Calculations with PET-MAD-S 1.6 in UPET 0.3.1 are made one candidate at a time, to find which of 13 crystals that contain gallium has a formation energy of −0.5869 eV/atom, within 0.0200 eV/atom. Earlier calculations already give the volume per atom of each candidate, as the table shows.

```
candidate    structure  volume per atom (Å³)
NbGaN2            P3m1                  12.3
GaAgSe2          I-42d                  24.9
Ga3As2N           Imm2                  18.3
Al3GaSb3As          Cm                  27.7
Al4GaAs5           I-4                  22.9
Sc3GaN4             Pm                  12.8
AlGa4InSb6        P3m1                  30.0
GaAlP2          Pmc2_1                  20.4
Ga3SbN4           P3m1                  13.0
Al4Ga2Sb5As         Cm                  28.2
GaIn3Sb3As        Amm2                  31.7
Al2Ga4SbP5          Pm                  21.7
AlGa2In3N6        P3m1                  13.3
```

Guided by earlier results for crystals that contain gallium, the search relies on the finding that those with a larger volume per atom mostly show a higher formation energy.

Starting with GaIn3Sb3As, the calculation gives −0.2603 eV/atom. Above the target, then. Next in line is GaAgSe2, chosen for its smaller volume per atom of 24.9 Å³, and it gives −0.5446 eV/atom. Joining the last two results with a straight line points to a volume per atom of roughly 23.9 Å³. That makes Al4GaAs5, with 22.9 Å³, the next choice. It returns −0.5791 eV/atom. This is the crystal the search was looking for, found after three runs.